A strain normal to the plane of 1.55 %, within 0.20 %, was sought for MgZn3O4 (P3m1) by varying the biaxial strain in the (0001) plane. All runs were performed with PBEsol in VASP. The settings available for the runs are limited to -1.6, -0.8, +0.8 and +1.6 %.

Initially, a value of -1.78 % was obtained at +1.6 %. The result up to this point was too low. This, together with the fact that a crystal that is stretched in a plane usually gets thinner across it, led to -0.8 % being calculated next, and 0.82 % was obtained. By a linear estimate, the target is reached at about -1.47 %. The run at the nearest setting, -1.6 %, yielded 1.64 %. This lies within the tolerance, and the search was ended after three runs.